The aim is to find the pressure at which the volume per atom of CsKMgSe2 (P-4m2) reaches 31.2 Å³, within 0.2 Å³. Calculations with r2SCAN in VASP answer this. Only the settings 0, 1.5, 3 and 4.5 GPa are accessible in the calculations.

At 4.5 GPa, the result is 30.1 Å³. It is known that pressure lowers the volume per atom. With the current value too low, this fixes the side on which the next setting lies. The run at 1.5 GPa gave 32.5 Å³.

A linear estimate puts the target at roughly 3.1 GPa. The nearest setting, 3 GPa, gives 31.2 Å³. The target was 31.2 Å³, and this result lies within the tolerance. The search therefore ends.

All runs are collected in the following table. They appear in the order in which they were carried out.

| pressure (GPa) | volume per atom (Å³) |
|---|---|
| 4.5 | 30.1 |
| 1.5 | 32.5 |
| 3 | 31.2 |